**Search among crystals that contain hafnium for a given volume per atom**

Target for this search: a volume per atom of 11.93 Å³, within 0.20 Å³, among 12 crystals that contain hafnium. The candidates are calculated one by one with PET-MAD-S 1.6 in UPET. The mean atomic mass of each candidate, known beforehand, is given in the table below.

| candidate | structure | mean atomic mass (u) |
|---|---|---|
| Hf3TiSi8 | C222 | 67 |
| HfOs2 | P6_3/mmc | 186 |
| Hf3TiMo2N6 | P-62m | 72 |
| Hf4CN3 | Pm-3m | 96 |
| HfO2 | Pca2_1 | 70 |
| Hf2TiC3 | I4/mmm | 73 |
| HfNb2N3 | P-3m1 | 68 |
| ZrHfTi2Si2Ge2 | Pm | 71 |
| HfMoC | P31m | 95 |
| Hf5Si3 | P6_3/mcm | 122 |
| Hf3N2O3 | Cmcm | 76 |
| HfTiO4 | I4_1/a | 48 |

In earlier work on crystals that contain hafnium, crystals with a higher mean atomic mass have mostly shown a larger volume per atom. The next candidate is chosen with this in mind.

The first calculation, for HfO2, yielded 11.14 Å³.

The value lies below the target. The next calculation was for Hf2TiC3, which has a higher mean atomic mass (73 u), and the result was 11.81 Å³.

The result matches the target of 11.93 Å³, so this is the crystal that was looked for. The search took two runs.